At which number of layers does the ionisation energy of GaS (P-6m2) come to 5.95 eV, within 0.03 eV? This question is answered here with PBE+D4 calculations in VASP 6.6.1. Before these calculations, the structures of the crystals had been relaxed with a different method, PBE+D3(BJ). Only the settings 1, 2, 3 and 4 layers were available for the runs.

A first run was made at 4 layers and gave 5.70 eV. A value below the target was obtained in the first run, which used a setting at one end of the range. The search is therefore continued on the one remaining side, with 3 layers. The result is 5.80 eV.

Because the last step was in the right direction but too small, 1 layer was tried next, further along, and it gives 6.29 eV. Because the target falls between the values at 1 layer and 3 layers, I ran the next calculation at 2 layers, in between, and obtained 5.95 eV. This meets the target of 5.95 eV within the tolerance, which brought the search to an end.